**Choosing the thickness of a hydrogen-capped film with (100) faces for a target electron affinity in Si3Sn (Pmn2_1)**

Our goal here: an electron affinity of 3.4 eV for Si3Sn (Pmn2_1), within 0.1 eV, by choosing the right thickness of a hydrogen-capped film with (100) faces. All runs are done with PBEsol in GPAW. Runs can only be done at the following settings: 4, 6, 8.1 and 10.1 Å.

Our starting point is 8.1 Å, with a result of 3.6 eV. Too high so far. To see which way the value moves, we try 10.1 Å and get 3.7 eV. We moved away from the target, so the next run is at 6 Å, on the other side. It gives 3.4 eV. That falls within the tolerance, so the search is finished.